### Pd2Ge (P-62m): setting the density by way of the share of Ge replaced by Si

Using PET-OMat-S in UPET, we look for the share of Ge replaced by Si that brings the density of Pd2Ge (P-62m) to 9.9 g/cm³, within 0.1 g/cm³. What we have to work with is a fixed set of settings, namely 0, 33.3, 66.7 and 100 %.

We start at 100 %, which gives 9.3 g/cm³.
An extreme setting was tried first, and its value is too low. The search therefore moves to the remaining side, starting with 33.3 %, which yields 9.9 g/cm³.
This lands close enough to 9.9 g/cm³, so we are done after two runs.